The question considered is which biaxial strain in the (110) plane brings the minimum direct gap of Cu2O (Pn-3m) to 0.395 eV, with a tolerance of 0.005 eV. It is answered by LDA calculations in FLEUR. Structural relaxation was carried out separately, with PBE, before the properties were computed. Calculations are available only at the following settings: 0, +0.8, +1.6 and +2.4 %.

Starting at 0 %, the value obtained is 0.458 eV.
The search began at the end of the range of settings. That result exceeded the target, which leaves settings in only one direction. Accordingly, +1.6 % followed, with a result of 0.397 eV.
With this result the target of 0.395 eV is met within the tolerance, and the search ends.